## Which share of Ag replaced by Cu gives InAgS2 (Ama2) the wanted formation energy

This search looks for the share of Ag replaced by Cu at which the formation energy of InAgS2 (Ama2) comes to −0.5219 eV/atom, within 0.0040 eV/atom, using SevenNet-0+D3(BJ) in SevenNet. For this question, the workflow performs runs at 0, 25, 50, 75 and 100 % and at no intermediate setting.

The first run, at 0 %, gives −0.4365 eV/atom.
Because the first run already sits at an extreme setting and its value is too high, the search can only move in one direction. The next run takes 25 % and yields −0.4513 eV/atom.
Since the last step did not go far enough, the next run lies beyond it, at 75 %, and gives −0.4990 eV/atom.
From a linear estimate on the last two points, the target lies at about 99 %. The run at the nearest setting, 100 %, gives −0.5193 eV/atom.
This lies within the tolerance of the target, so the search ends here.